### Finding the strain along [100] under uniaxial stress that gives Ga2InAsP2 (Imm2) a chosen band gap

We want the band gap of Ga2InAsP2 (Imm2) to come to 0.573 eV, within 0.005 eV, and ask which strain along [100] under uniaxial stress achieves this. The answer comes from PBEsol calculations in the unnamed code. We can carry out runs at -2.4, -1.6, -0.8 and 0 % and at no other settings.

We begin at 0 % and obtain 0.675 eV.
Starting at an end of the range gave a value that was too high. That leaves a single direction to search in, and the next choice is -1.6 %. It yields 0.615 eV.
A linear estimate from the last two runs puts the target near -2.72 %. The nearest setting we can use is -2.4 %, and it gives 0.573 eV.
This is within the tolerance, and the search ends here after three runs.